Calculations with PBE in VASP are used to find the biaxial strain in the (001) plane at which Mg4Te3Se (Cm) has a density of 3.576 g/cm³, within 0.007 g/cm³. Only the settings -1.5, 0, +1.5 and +3 % are available for runs.

The first run, at +1.5 %, gives 3.534 g/cm³.
Because stretching a crystal usually lowers its density, and the value so far is too low, the search was moved to 0 %. A value of 3.579 g/cm³ was found.
With 3.579 g/cm³ at 0 %, the target is reached.
Interpolated between the calculated points, the setting for exactly 3.576 g/cm³ is about +0.10 %.